The question is which biaxial strain in the (0001) plane brings the maximum zone-centre phonon frequency without LO shift of WSe2 (P6_3/mmc) to 310.01 cm⁻¹, within 0.50 cm⁻¹. Calculations with PBE+D3(BJ) in VASP answer it. The available settings are limited to -2, -1, 0, +1 and +2 %.

The search begins at 0 %, with a result of 305.48 cm⁻¹. Below target, direction not yet known. A second run at +2 % yields 299.78 cm⁻¹. A straight line through the last two runs reaches the target at about -1.6 %. The nearest available setting, -2 %, gives 310.28 cm⁻¹. This meets the target of 310.01 cm⁻¹ within tolerance, so no further runs are needed.